Matching a required work function within films with (100) faces

This entry records a search among 11 films with (100) faces for one with a work function of 4.20 eV, within 0.05 eV. Candidates are calculated one after another with LDA, using GPAW. Previously calculated values of the mean nearest-neighbour distance are as follows for each candidate.

```json
[
  {"candidate": "HfSi(100)", "crystal structure": "Pnma", "film": "10.2 Å", "mean nearest-neighbour distance (Å)": 2.52},
  {"candidate": "CaZnBeGe2(100)", "crystal structure": "P4/nmm", "film": "8.1 Å", "mean nearest-neighbour distance (Å)": 2.47},
  {"candidate": "CaBe2Ge2(100)", "crystal structure": "P4/nmm", "film": "7.9 Å", "mean nearest-neighbour distance (Å)": 2.41},
  {"candidate": "Hf2Ta3(100)", "crystal structure": "C2/m", "film": "20.7 Å", "mean nearest-neighbour distance (Å)": 2.77},
  {"candidate": "W3Si4Ge2(100)", "crystal structure": "C2/m", "film": "5.9 Å", "mean nearest-neighbour distance (Å)": 2.44},
  {"candidate": "TaMnGe4(100)", "crystal structure": "C2/m", "film": "16.3 Å", "mean nearest-neighbour distance (Å)": 2.55},
  {"candidate": "Al5Co2(100)", "crystal structure": "C2/m", "film": "11.1 Å", "mean nearest-neighbour distance (Å)": 2.41},
  {"candidate": "Al4CuRh(100)", "crystal structure": "I422", "film": "8.9 Å", "mean nearest-neighbour distance (Å)": 2.45},
  {"candidate": "NiAs2(100)", "crystal structure": "Pnnm", "film": "9.3 Å", "mean nearest-neighbour distance (Å)": 2.26},
  {"candidate": "NbW(100)", "crystal structure": "–", "film": "10 Å, Nb at the surface", "mean nearest-neighbour distance (Å)": 2.67},
  {"candidate": "Nb2W3Mo2(100)", "crystal structure": "C2/m", "film": "14.8 Å", "mean nearest-neighbour distance (Å)": 2.67}
]
```

The choice is guided by earlier results for films with (100) faces: in these, the work function is mostly smaller where the mean nearest-neighbour distance is larger. The search starts with TaMnGe4(100), which gives 4.89 eV. As the result is too high, the search moves to a larger mean nearest-neighbour distance, choosing NbW(100) (2.67 Å). This gives 4.18 eV. This is the crystal that matches 4.20 eV, so the search finishes here.